Among 11 crystals that contain aluminium, we are looking for one with a Young's modulus of 58 GPa, within 8 GPa. We compute the Young's modulus for one crystal after another, using PET-OMAD-S in UPET 0.3.1. Earlier calculations give us the volume per atom of every candidate, as listed here:

```
candidate             volume per atom (Å³)
BaSrAl8 (P4/nmm)                    22.341
SrAl2C2 (P-3m1)                     13.946
AlGaIn4Sb6 (P3m1)                   32.622
Al2GaAsP2 (I-4m2)                   21.128
Ta3Al2Si2C3 (R3m)                   12.706
Al2Ga3Sb4As (Imm2)                  27.505
Al2Ga2In4Sb5As3 (Pm)                29.235
YSc4AlN6 (C2)                       11.277
Al3GaSb3As (R3m)                    27.370
NaMg2AlTe4 (I-42m)                  33.605
AlCuAg (Imma)                       14.327
```

Earlier results for crystals that contain aluminium show that those with a larger volume per atom mostly have a lower Young's modulus, and we use this to guide the choice. We start with Al3GaSb3As, and its Young's modulus comes out as 76 GPa. The result exceeds the target, so a larger volume per atom is needed. Al2Ga2In4Sb5As3 has 29.235 Å³ and gives 60 GPa. This is the one, so we stop the search here.